We look for the biaxial strain in the (0001) plane that brings the maximum zone-centre phonon frequency without LO shift of Sb (R-3m) to 141.4 cm⁻¹, within 0.5 cm⁻¹, calculating each setting with PBE in VASP. We can only run the calculations at -1, 0, +1 and +2 %.

The search opens with a run at 0 %, which gives 145.9 cm⁻¹. That is too high. One run does not show which way to go, so a second run follows at +2 %. It gives 137.3 cm⁻¹. From the last two runs, a linear estimate points to +1.0 %. Rounding to the nearest available setting, we run at +1 % and obtain 141.7 cm⁻¹. This is within the tolerance, so the search ends here.